For PdPtTe2 (Pmmm), the strain along [001] under uniaxial stress is sought at which the volume per atom equals 28.27 Å³ to within 0.01 Å³. The runs were made in CP2K with PBE. For this question, results can be obtained at -1.5, 0, +1.5 and +3 % only.

A first run was made at 0 %, giving 28.21 Å³.

This value is too low, and from a single run the direction of the correction cannot be told, so a second run was made at +3 %. It gave 28.04 Å³.

According to a straight line through the last two points, the target lies at about −1.1 %. A run at the nearest setting, −1.5 %, yielded 28.27 Å³.

The tolerance is met, so the search is ended here.